### Finding the strain along [111] under uniaxial stress that gives Si (diamond) the wanted mean nearest-neighbour distance

Using LAMMPS with spline MEAM, I searched for the strain along [111] under uniaxial stress at which the mean nearest-neighbour distance of Si (diamond) comes to 2.3427 Å, within 0.0005 Å. For this check, the available settings are -0.75, 0, +0.75 and +1.5 %, so the answer has to come from one of those.

At 0 % the result is 2.3518 Å.

Stretching a crystal usually moves its atoms apart. Given that the value is too high, -0.75 % is the sensible next setting, and it gives 2.3429 Å.

Close enough to the target of 2.3427 Å. Done after two runs.